Which of 13 crystals that contain mercury has a Fermi velocity of 6.041 ×10⁵ m/s, within 0.300 ×10⁵ m/s? We calculate the Fermi velocity with PBEsol in GPAW, one candidate at a time. From earlier calculations, we already know the mean nearest-neighbour distance of each candidate. The table below lists these values.

```
candidate              mean nearest-neighbour distance (Å)
HgSiBi2 (P3m1)                                      2.7344
LuHgSn (half-Heusler)                               2.9350
HgCdSe2 (P4/mmm)                                    2.8189
CuHgTeS (P3m1)                                      2.3757
HgSe (P6_3/mmc)                                     2.6372
HgSiSb2 (P4/mmm)                                    3.0297
HgO (rock salt)                                     2.4225
LuMgHg2 (Heusler)                                   3.0275
LiMgHg (half-Heusler)                               2.7318
MnHgTeSe (P3m1)                                     2.6259
CaHg (CsCl type)                                    3.2286
BaHg (CsCl type)                                    3.5578
MgHgTeSe (P4/mmm)                                   2.8771
```

For crystals that contain mercury, earlier results point to a simple trend: the mean nearest-neighbour distance and the Fermi velocity tend to rise together, so a larger mean nearest-neighbour distance mostly means a higher Fermi velocity. That trend guides our choice. We begin with HgSe, which gives 2.651 ×10⁵ m/s. The result is below the target. We therefore move to a larger mean nearest-neighbour distance and try HgSiSb2 (3.0297 Å), which gives 9.489 ×10⁵ m/s. A straight line through the last two results puts the target at a mean nearest-neighbour distance of about 2.8318 Å. Of the candidates left, HgCdSe2 comes nearest (2.8189 Å), and it gives 6.036 ×10⁵ m/s. With that, this crystal meets the target of 6.041 ×10⁵ m/s, and no further candidates need checking.